One at a time, 8 films with (111) faces are calculated with PET-OMat-S in UPET 0.3.1 until one shows a surface energy of 2.386 J/m², within 0.090 J/m². Values of the mean nearest-neighbour distance for all candidates are available from earlier calculations and appear below.

```
candidate    crystal structure    film  mean nearest-neighbour distance (Å)
Cr(111)                    bcc   6.5 Å                                 2.35
PbF2(111)             fluorite  17.0 Å                                 2.53
TaCo3(111)          Cu3Au type   4.1 Å                                 2.47
Co3Mo(111)          Cu3Au type   6.1 Å                                 2.49
PdSb2(111)                Pa-3  11.2 Å                                 2.71
K2WCl6(111)              Fm-3m  17.3 Å                                 2.63
ZrIr3(111)          Cu3Au type  11.5 Å                                 2.76
FePd3(111)          Cu3Au type   6.7 Å                                 2.68
```

Earlier results for films with (111) faces show that those with a larger mean nearest-neighbour distance mostly have a lower surface energy, which guides the choice among these candidates. First comes FePd3(111), with a surface energy of 1.456 J/m². That is too low, so a crystal with a smaller mean nearest-neighbour distance comes next: PbF2(111), whose mean nearest-neighbour distance is 2.53 Å. It gives 0.214 J/m². Contrary to the rule of thumb, PbF2(111) moved the result away from the target. The mean nearest-neighbour distance therefore does not decide everything, and the search continues. With the result below the target, Cr(111) is chosen for its smaller mean nearest-neighbour distance of 2.35 Å. It gives 3.613 J/m². Next, because the value is too high, comes Co3Mo(111), whose mean nearest-neighbour distance of 2.49 Å is larger. Its result is 2.448 J/m². The crystal thus meets the target within the tolerance, and the search ended.